Here we search for one setting. What biaxial strain in the (100) plane brings the mean nearest-neighbour distance of CuBSe2 (I-42d) to 2.1528 Å? We accept any result within 0.0020 Å. The runs use UPET with PET-OMat-S. We can only run the calculation at a fixed set of settings. These are -4.5, -3, -1.5 and 0 %.

We start at 0 %. The result is 2.1751 Å.
So far the value is too high. Since stretching a crystal usually moves its atoms apart, the search moves to −3 %. That run gives 2.1515 Å.
That is within the tolerance, so the search ends.
An interpolation between runs puts exactly 2.1528 Å at roughly −2.83 %.